Finding the pressure that gives MgS (rock salt) a wanted band gap

We want the band gap of MgS (rock salt) to be 2.85 eV, within 0.01 eV, and vary the pressure to get there. The calculations use PBEsol in VASP. Possible runs are restricted to the settings 0, 5, 10 and 15 GPa.

The first run, at 0 GPa, gives 2.73 eV. First run: extreme setting, value too low. Only the settings on one side remain, so 10 GPa comes next. Result: 2.94 eV. From the last two results, a straight line meets the target at roughly 5.7 GPa. The run at 5 GPa, the closest available, gives 2.85 eV. This is within the tolerance, so the search stops here.